The search concerns Zr2InC (P6_3/mmc): which biaxial strain in the (0001) plane gives a volume per atom of 18.36 Å³, within 0.04 Å³? It is carried out with PBEsol in CP2K 2026.2. Calculations are possible at -1, 0, +1 and +2 % and at no other setting.

A first run at 0 % gives 18.12 Å³. So far the result is too low. It is known that stretching a crystal usually gives it more volume. The next setting was therefore +1 %, which gave 18.38 Å³. This is close enough to the target. The search was completed in two runs. Interpolation between runs puts exactly 18.36 Å³ at about +0.92 %.